Target: a minimum direct gap of 1.03 eV for GaSb (zinc blende), within 0.04 eV. Parameter: thickness of a film with (110) faces. Method: PBEsol in GPAW 26.7.0. Permitted settings for the runs: 4.3, 8.6, 13 and 17.3 Å.

Run 1 at 17.3 Å gives 0.57 eV. Starting from an end setting gave a result that is too low. The search therefore proceeds in the one direction left open, to 13 Å, where the result is 0.71 eV.

The last step went in the right direction but not far enough, so the next run is at 4.3 Å. It gives 1.27 eV. The target is bracketed by 4.3 Å and 13 Å. A run at 8.6 Å, which lies between the two, gives 1.00 eV. The deviation from the target is within the tolerance, which ends the search.